# Tuning the Fermi velocity of AlRh (CsCl type) by pressure

Using GPAW with r2SCAN, we searched for the pressure that brought the Fermi velocity of AlRh (CsCl type) to 6.003 ×10⁵ m/s, within a tolerance of 0.020 ×10⁵ m/s. Only the settings 0, 2.5, 5, 7.5 and 10 GPa were available for the calculations.

The first run, at 5 GPa, gave 6.201 ×10⁵ m/s. With the value above the target and only one run available, the direction was unknown. A second run at 2.5 GPa gave 6.101 ×10⁵ m/s. A linear estimate based on the last two runs gave about 0.0 GPa, and the next calculation was made at the nearest setting, 0 GPa. It gave 5.996 ×10⁵ m/s. This value fell within the tolerance, so the search was concluded after three runs.